Finding a target ionisation energy among single layers

The aim is to find, among 10 single layers, one with an ionisation energy of 8.27 eV (tolerance 0.09 eV). Each candidate is calculated in turn with LDA in Quantum ESPRESSO.

Each candidate already has a calculated band gap from earlier work. These are the values:

| candidate | band gap (eV) |
|---|---|
| PtSe2 | 1.351 |
| ZrSnO4 | 2.666 |
| PbI2 | 2.381 |
| PtS2 | 1.764 |
| GeTe | 0.656 |
| PtTe2 | 0.681 |
| TaVPbS6 | 0.491 |
| SnTe | 0.491 |
| ZrS2 | 0.962 |
| BP | 0.816 |

For single layers, previous results show a trend: larger band gap, mostly higher ionisation energy. The choice of candidates follows it. The first run, for TaVPbS6, gives 6.28 eV. Since the value is too low, a larger band gap is needed. PtS2, with 1.764 eV, gives 6.53 eV. The result is too low. ZrSnO4, whose band gap is 2.666 eV and so larger, gives 8.28 eV. That is close enough to 8.27 eV to be within the tolerance, so this crystal is the one sought.